**Basal-plane lattice thermal conductivity at 300 K across crystals that contain calcium: search for a target value**

Which of 11 crystals that contain calcium has a basal-plane lattice thermal conductivity at 300 K of 2.47 W/(m K), within 0.40 W/(m K)? We calculate the basal-plane lattice thermal conductivity at 300 K for one candidate at a time with PBEsol in VASP 6.6.1.

From earlier calculations, the transverse speed of sound of every candidate is already known:

```
candidate           transverse speed of sound (km/s)
CaBe2As2 (P-3m1)                                3.48
Ca2MgS3 (P-3m1)                                 3.97
Ca2MgSe3 (P-3m1)                                2.96
Sr2CaO3 (P-3m1)                                 3.72
BaCaLi2Bi2 (P-3m1)                              2.11
Sr2CaSe3 (P-3m1)                                2.63
Ca2MgTe3 (P-3m1)                                2.37
CaHgF4 (P4/nmm)                                 2.06
CaCdC2O6 (R-3)                                  2.95
CaAlPO (P6_3mc)                                 4.16
SrCaS2 (P4/mmm)                                 3.41
```

The choice follows a trend in earlier results for crystals that contain calcium: where the transverse speed of sound is higher, the basal-plane lattice thermal conductivity at 300 K is mostly higher as well.

For the first candidate, Ca2MgSe3, the calculation yields a basal-plane lattice thermal conductivity at 300 K of 6.07 W/(m K). This is too high, so the next candidate has a lower transverse speed of sound: CaCdC2O6, at 2.95 km/s. It gives 3.74 W/(m K). Since the value is too high, the next choice is Sr2CaSe3, with a lower transverse speed of sound of 2.63 km/s. The calculation returns 7.76 W/(m K). The result for Sr2CaSe3 increases the distance to the target, against expectation from its transverse speed of sound. The search proceeds with other candidates. To bring the result down toward the target, we choose a lower transverse speed of sound: BaCaLi2Bi2 with 2.11 km/s, giving 2.49 W/(m K). This meets the target of 2.47 W/(m K), and the search stops after four runs.